Picking out a crystal with the right volume per atom from crystals that contain bismuth

We have 10 crystals that contain bismuth, and we want to find one with a volume per atom of 39.651 Å³, within 0.900 Å³. The volume per atom is calculated with PET-MAD-S 1.6 in UPET, one candidate at a time.

To guide the search, we can use the mean atomic mass, which is known for all candidates. Here it is:

| candidate | structure | mean atomic mass (u) |
|---|---|---|
| GaInBi2 | P-4m2 | 151 |
| Be3AlBi2P | P-6m2 | 72 |
| SnPbBiAs | R3m | 152 |
| Cs4Ag2BiSb | Amm2 | 135 |
| LiMgBi | half-Heusler | 80 |
| Cs3BiSbBr9 | P3m1 | 103 |
| Cd2BiAsS6 | P312 | 70 |
| Zn6AlBi | R-3m | 79 |
| Li2AuBi | F-43m | 105 |
| YBi2ClO4 | P4/mmm | 76 |

Earlier calculations on crystals that contain bismuth show a trend that guides our choice: crystals of this kind with a higher mean atomic mass mostly have a larger volume per atom.

First we take Be3AlBi2P, for which the volume per atom is 19.950 Å³.

Since the value is too low, a crystal with a higher mean atomic mass is chosen next. This is Cs4Ag2BiSb, with 135 u, and it gives 42.911 Å³.

The result is above the target. Moving to a lower mean atomic mass leads to Cs3BiSbBr9, whose mean atomic mass is 103 u. The calculation gives 39.133 Å³.

This matches the target of 39.651 Å³, so this crystal is the one we were looking for. The search took three runs.